### NaF (rock salt): share of F replaced by Br required for a given transverse speed of sound

Objective: a transverse speed of sound of 1.914 km/s ± 0.070 km/s for NaF (rock salt), reached by adjusting the share of F replaced by Br. Method: vdW-DF-cx, run in SIESTA 5.4.2. No settings other than 0, 25, 50, 75 and 100 % can be run.

Run 1 at 50 %: 2.480 km/s. Since the value is too high and one run does not show the trend, the next run is at 0 %. Result: 3.339 km/s. The last two runs, joined by a straight line, point to roughly 83 %. Run at 75 %: 2.194 km/s. By a linear estimate the target lies at about 93 %. The nearest setting, 100 %, is run next and gives 1.957 km/s. That meets the target of 1.914 km/s within the set tolerance, so no further runs are needed.

The runs described above are listed below in the order in which they were carried out.

| share replaced (%) | transverse speed of sound (km/s) |
|---|---|
| 50 | 2.480 |
| 0 | 3.339 |
| 75 | 2.194 |
| 100 | 1.957 |